Question: which of 12 point defects in crystals that contain silicon has a substitution energy of 5.67 eV, within 0.20 eV? The substitution energy is calculated with MACE-MPA-0 in MACE, one candidate at a time. Table: change in volume per atom of the candidates, from earlier calculations.

```
candidate	crystal structure	defect	change in volume (%)
MgSiO3	Pnma	As-doped, cell of 40 atoms	7.5
Si5Ge2	Imm2	As-doped, cell of 28 atoms	-0.3
CoNi2Si6	Immm	Fe-doped, cell of 36 atoms	0.1
Pd2Si	P-62m	Al-doped, cell of 27 atoms	0.6
SiGe6	Cm	Sb-doped, cell of 28 atoms	1.6
Si7Ge	P2_1/m	Ga-doped, cell of 32 atoms	0.7
Si3GeO8	Immm	Ga-doped, cell of 36 atoms	1.6
Co4Si3Ge	R3	Cu-doped, cell of 32 atoms	0.8
WSi2	I4/mmm	Mn-doped, cell of 27 atoms	-1.2
TaSi2	P6_422	Sb-doped, cell of 27 atoms	2.2
NiSi2	fluorite	Pb-doped, cell of 48 atoms	4.4
Si2SnC3	Cm	Al-doped, cell of 24 atoms	1.2
```

In earlier results for point defects in crystals that contain silicon, change in volume per atom and substitution energy mostly rise together, with a larger change in volume per atom corresponding to a higher substitution energy. Candidates are chosen accordingly.

First, Mn-doped WSi2 is calculated, giving 0.43 eV.

The result is too low. Sb-doped TaSi2, with a larger change in volume per atom of 2.2 %, follows and gives 2.02 eV.

The value is below the target. The next candidate, Pb-doped NiSi2, has a larger change in volume per atom (4.4 %) and gives 5.54 eV.

This meets the target within the tolerance, and the search among the crystals ends here.